**Finding the biaxial strain in the (0001) plane that gives Ga3InSeS3 (P3m1) a chosen band gap**

At which biaxial strain in the (0001) plane does the band gap of Ga3InSeS3 (P3m1) reach 1.55 eV, within 0.03 eV? We answer this with calculations using HSE06@PBE in GPAW. All structures had first been relaxed with PBE+D3(BJ). The properties were then calculated with another method. Only the following settings can be used in a run: -0.8, 0, +0.8 and +1.6 %.

The first run, at 0 %, gives 1.90 eV.

The result is too high, and one point does not give a direction. A second run at −0.8 % gives 2.12 eV.

The linear estimate from the last two runs is about +1.27 %. At +1.6 %, the nearest available setting, the result is 1.54 eV.

No further runs are needed, because this value is within the tolerance. In total, the search took three runs.